Search among 10 crystals of space group Cm for a Debye temperature of 567.4 K, tolerance 20.0 K. Method: PET-OMAD-S in UPET, one candidate per run.

Candidates and their known mean atomic mass:

```
candidate    mean atomic mass (u)
VGaC2                        36.2
Sc5InN6                      35.3
Si7GeC2                      29.3
AlGaIn2P4                    56.3
Cd4TeS3                      84.2
YScAl4N6                     27.2
AlGaIn3N5                    51.1
Ca2MgCd3Sb4                  92.9
Al2Ga2Se5S                   62.0
Cd5SeS4                      76.9
```

For crystals of space group Cm, earlier results show a trend: those with a higher mean atomic mass mostly have a lower Debye temperature. The search uses this.

First candidate: AlGaIn3N5. Its Debye temperature is 453.8 K. Below target. Next candidate: VGaC2, whose mean atomic mass is lower at 36.2 u. Result: 497.5 K. Too low. Next is a crystal with a lower mean atomic mass: YScAl4N6, at 27.2 u. It gives 657.5 K. A linear estimate puts the target at about 32.3 u in mean atomic mass. The nearest candidate left is Si7GeC2, with 29.3 u. Result: 619.5 K. Too high. We choose Sc5InN6, with a higher mean atomic mass of 35.3 u. It gives 566.3 K. The target was 567.4 K. This crystal meets it, so the search stops.